For Al5InTe3Se3 (single layer), which biaxial strain in its plane brings the mean nearest-neighbour distance to 2.5517 Å? We accept a result within 0.0020 Å. Calculations are done with PBEsol, using VASP. The available settings are 0, +1, +2 and +4 %. No other values can be run.

The first run is at 0 %. It gives 2.5334 Å. So far the value is too low. Physics helps here: stretching a crystal usually moves its atoms apart. The next run therefore uses +1 % and gives 2.5421 Å. A straight line through the last two runs reaches the target at about +2.1 %. The nearest available setting is +2 %. It gives 2.5507 Å. The target of 2.5517 Å is met at +2 %, with 2.5507 Å.